Among 9 crystals that contain oxygen, one with a mean nearest-neighbour distance of 1.87 Å, within 0.03 Å, was sought. Candidates were calculated one after another with MACE-MPA-0, using MACE. The candidates are listed below with their known mean atomic mass.

| candidate | mean atomic mass (u) |
|---|---|
| Al4AsP3O16 (I-4) | 22.2 |
| K2ZnO2 (Immm) | 35.1 |
| BaSrMn2O6 (P-3m1) | 43.1 |
| BaGeO3 (P6_3mc) | 51.6 |
| TiCO4 (F-43m) | 20.6 |
| KLaZrHfO6 (F-43m) | 54.4 |
| Ca4TiRuO8 (Cmmm) | 31.2 |
| Y2MgO4 (I4/mmm) | 38.0 |
| Ag3IO (Pm-3m) | 93.3 |

The search was guided by a trend seen earlier for crystals that contain oxygen: where the mean atomic mass was higher, the mean nearest-neighbour distance was mostly larger as well. For the first candidate, Al4AsP3O16, the result was 1.61 Å. To raise the value, Y2MgO4 was calculated next, its mean atomic mass being 38.0 u and thus higher. The result was 2.05 Å. From the last two results, a straight line gave a mean atomic mass of about 31.5 u for the target. Ca4TiRuO8, at 31.2 u, was the nearest remaining crystal and gave 2.04 Å. The search stopped at this point. Its guiding rule, applied to the results obtained so far, pointed to a mean atomic mass between 22.2 u and 31.2 u. No untried candidate had a mean atomic mass in that interval. The nearest value found was 2.04 Å, for Ca4TiRuO8.